### Pressure as a control on the volume per atom of ZrMo3N4 (P-3m1)

Our target is a volume per atom of 10.392 Å³ for ZrMo3N4 (P-3m1), within 0.020 Å³. We vary the pressure and calculate each setting with PET-OMat-S in UPET. We restrict the search to 0, 3, 6, 9 and 12 GPa, since these are the only settings at which a run is possible.

At 0 GPa, our first run yields 10.593 Å³. The last value is too high, and pressure lowers the volume per atom. So we step to 3 GPa, where the calculation returns 10.487 Å³. If we draw a straight line through the last two results, it hits the target near 5.7 GPa. At 6 GPa, the nearest setting, we obtain 10.386 Å³. The result matches 10.392 Å³ within the tolerance, which ends the search.

We now collect the runs above in one table, keeping the order in which they ran.

```
pressure (GPa)  volume per atom (Å³)
0                             10.593
3                             10.487
6                             10.386
```